### Selection of a candidate from crystals of space group Pm-3m that contain boron on the basis of longitudinal speed of sound

The aim of this search is to identify, among 12 crystals of space group Pm-3m that contain boron, one whose longitudinal speed of sound equals 6.45 km/s to within 0.20 km/s. Each candidate was calculated individually with UPET 0.3.1 at the PET-OMat-S level. For all candidates, the mean atomic mass is available beforehand, as listed below.

```
candidate	mean atomic mass (u)
La3AlB	90.9
BaB6	28.9
Ta3NbB4	84.9
CaB6	15.0
TiTa3B4	79.2
EuB6	31.0
Sc3SnB	52.9
SrB6	21.8
NdB6	29.9
LaB6	29.1
YRh3B	81.7
Sc3BBi	70.9
```

For crystals of space group Pm-3m that contain boron, earlier calculations indicate that the longitudinal speed of sound is mostly lower where the mean atomic mass is higher. This relation informed the order in which candidates were examined.

We began with SrB6, obtaining a longitudinal speed of sound of 9.39 km/s. This is too high, so a crystal with a higher mean atomic mass was chosen next: Sc3BBi, with a mean atomic mass of 70.9 u. It gives 5.31 km/s. From the last two results, a linear estimate gives a mean atomic mass of approximately 57.2 u. Among the candidates not yet calculated, Sc3SnB (52.9 u) is nearest, and its value is 6.44 km/s. This crystal meets the requirement, and no further candidates were examined.